To find the biaxial strain in the (001) plane at which the in-plane stress of Fe4Co2NiPt (C2/m) comes to −9.014 GPa (within 0.800 GPa), I ran PBE calculations in VASP. The available runs are at -2, -1, +1 and +2 %, and computing at any other setting was not possible.

I began at +2 % and got 6.843 GPa.

So far the result is too high, and more stretching needs more tensile stress. That points to +1 %, and running it gave 3.753 GPa.

The last two results, joined by a straight line, hit the target at roughly −3.1 %. So next is −2 %, giving −9.196 GPa.

With that, the target is met within tolerance and no further runs are needed.